Finding the thickness of a film with (0001) faces that gives SiO2 (P3_221) a target band gap

Which thickness of a film with (0001) faces gives SiO2 (P3_221) a band gap of 6.55 eV, to within 0.01 eV? Runs with PBE0@PBE in GPAW 26.7.0 settle the question. The crystal structures were relaxed with r2SCAN before these calculations. Only the settings 5.5, 7.3, 9.1 and 10.9 Å are available for runs.

Run one uses 5.5 Å and returns 6.28 eV.

Since the first run sits at an end of the available range and falls short of the target, the search continues on the one side that is left. The next run uses 7.3 Å and gives 6.41 eV.

The result approaches the target without reaching it, so 9.1 Å comes next and gives 6.50 eV.

Still short of the target, you push on to 10.9 Å. The result is 6.55 eV.

This lies within the tolerance, so the search stops.

The table below lists every run described above, in the order in which they were made.

```
thickness (Å)  band gap (eV)
5.5                     6.28
7.3                     6.41
9.1                     6.50
10.9                    6.55
```